# The strain along [100] under uniaxial stress needed for a chosen band gap in SrCa2F6 (I4/mmm)

Target: a band gap of 9.16 eV for SrCa2F6 (I4/mmm), with a tolerance of 0.01 eV. We vary the strain along [100] under uniaxial stress and calculate each case with HSE06@PBE in GPAW. Before these calculations, the structures had been relaxed with PBEsol. Only -1.5, 0, +1.5 and +3 % are possible settings for a run here.

Starting from 0 %, we obtain 9.25 eV. That is too high. One run does not tell us which way to go, so we try +3 % next and get 9.16 eV. The result matches 9.16 eV within the tolerance, which ends the search after two runs.